Choice of strain along [001] under uniaxial stress for a target minimum direct gap of ScAlN2 (C2/m)

For ScAlN2 (C2/m), the strain along [001] under uniaxial stress giving a minimum direct gap of 1.65 eV (within 0.01 eV) is determined by PBE calculations in FLEUR. The underlying structures come from a prior relaxation with PBEsol. The available settings are limited to -3, -2, -1 and 0 %.

At 0 %, the first run yields 1.71 eV. With the value of the first run too high at the extreme setting, the search can proceed in one direction only. It continues with −2 %, giving 1.61 eV. The last two runs, joined by a straight line, point to about −1.2 %. The nearest setting, −1 %, gives 1.66 eV. This lies within the tolerance, and the search is complete.